The aim is to find which of 15 crystals that contain oxygen has a band gap of 2.9 eV, to within 0.1 eV. The band gap is calculated for one candidate at a time with PBE in SIESTA 5.4.2.

The formation energy of each candidate, known from earlier calculations, is listed below.

```
candidate            formation energy (eV/atom)
MgHfO3 (Cmce)                             -3.13
Hf2TiNbO8 (P2/m)                          -3.17
Ba2LaTaO6 (C2/m)                          -3.22
HfTaGe2O8 (C222)                          -2.24
Mg2HfGeO6 (Cm)                            -2.50
MgZnO2 (Ima2)                             -2.04
LaSc2GaO6 (R3)                            -3.11
Zn2Cd2GePbO8 (Pmm2)                       -1.22
Mg2AgBiO4 (Pmc2_1)                        -1.53
MgZn4CdO6 (P2/m)                          -1.57
Ti3TaO8 (Cmmm)                            -3.11
ScTaO4 (Pnc2)                             -3.25
SrSnO3 (Pnma)                             -2.30
LaAl2BiO6 (P4/mmm)                        -2.80
TiTa3O8 (P2/m)                            -2.75
```

For crystals that contain oxygen, previous results suggest that the band gap is mostly smaller when the formation energy is higher, and the candidates are chosen with this in mind. The first candidate is Mg2AgBiO4, with a band gap of 0.0 eV. Too low, so LaAl2BiO6 is chosen next for its lower formation energy of -2.80 eV/atom. Its result is 2.9 eV. The search is complete after two runs, as this is the crystal sought.